Using UPET 0.3.1 with PET-OMAD-S, we calculate the formation energy of 11 crystals that contain aluminium one at a time, until one reaches -0.6895 eV/atom within 0.0500 eV/atom.

Earlier calculations provide the mean nearest-neighbour distance of every candidate, which we collect here.

| candidate | structure | mean nearest-neighbour distance (Å) |
|---|---|---|
| Sc3Al2InN6 | P1 | 2.1036 |
| AlCu | WC type | 2.5676 |
| ScAl2GaB2N6 | Cm | 1.7138 |
| Hf6Al2CN | C2/m | 2.3635 |
| Sc3Al2BN6 | Cm | 1.8323 |
| Ti3Al6CuPt2 | Imm2 | 2.6709 |
| AlGa4N5 | I-4m2 | 1.9316 |
| AlInTe3 | R-3 | 2.7963 |
| Al2PN | R3m | 2.0274 |
| Ta2AlCu | Pmmm | 2.7207 |
| Al2InBi2As | Cm | 2.5986 |

In earlier results for crystals that contain aluminium, crystals whose mean nearest-neighbour distance is larger mostly have a formation energy that is higher. This gives us a reasonable order in which to try the candidates. We begin with AlGa4N5, which gives -0.7792 eV/atom. The result is below the target. We therefore choose a candidate with a larger mean nearest-neighbour distance, namely Al2PN at 2.0274 Å, and obtain -0.6943 eV/atom. The result lies within the tolerance, which makes this the crystal sought. No further candidates need to be checked.